The question was at which biaxial strain in the (001) plane the volume per atom of Zn4Te3S (P-43m) reached 25.57 Å³, within 0.03 Å³. We answered it with PBE+D3(BJ) calculations in CP2K 2026.2. The available settings were -2.4, -1.6, -0.8 and 0 %. No others could be used.

We started at 0 %. The result was 26.14 Å³. The current value was too high. The next step followed from the fact that stretching a crystal usually gives it more volume. We chose -1.6 %. It gave 25.77 Å³. From the last two runs, a straight line gave about -2.46 %. We took -2.4 %, the closest available. It gave 25.59 Å³. This was within the tolerance. The search stopped.